## Finding the biaxial strain in the (001) plane that gives Mo4Se3S5 (Pm) a chosen strain normal to the plane

The aim is to find the biaxial strain in the (001) plane that gives Mo4Se3S5 (Pm) a strain normal to the plane of 0.59 %, to within 0.06 %. Runs with PBE+D3(BJ) in VASP 6.6.1 settle the question. Runs are available only at the following settings: -1.6, -0.8, +0.8 and +1.6 %.

A first run at -0.8 % yields 0.31 %.

The value so far is too low. Since a crystal that is stretched in a plane usually gets thinner across it, the next setting to try is -1.6 %, and it gives 0.62 %.

That is within the tolerance, so the search ends here.